# Finding the share of Ti replaced by Nb that gives TiC (rock salt) a chosen density of states near the Fermi level

Using FLEUR MaX-R8.1 with PBE, we search for the share of Ti replaced by Nb at which the density of states near the Fermi level of TiC (rock salt) equals 0.241 states/eV per atom to within 0.010 states/eV per atom. The crystal structures were not relaxed with the same method. That step had already been done with PBEsol. Keep in mind that runs are possible at 0, 25, 75 and 100 % and at no other settings.

At 75 %, the first calculation yields 0.342 states/eV per atom. Since the result is too high and one run does not show which way to move, a second run follows at 0 %. It yields 0.157 states/eV per atom.

A straight line through the last two runs reaches the target at about 34 %. The nearest setting available is 25 %, which gives 0.246 states/eV per atom. Since this falls within the tolerance, the search ends after three runs.